This entry tracks a search over biaxial strain in the (010) plane for NbW2MoS8 (Pmm2). The target is a volume per atom of 16.384 Å³ within 0.060 Å³, and each run uses GFN1-xTB in tblite. Available settings for the runs: -2, -1, 0, +1 and +2 %, and no others.

At 0 %, the first calculation returns 17.001 Å³. Current result is too high, and stretching a crystal usually gives it more volume. That points to -2 %, which comes out at 16.424 Å³. Close enough to 16.384 Å³. Done after two runs.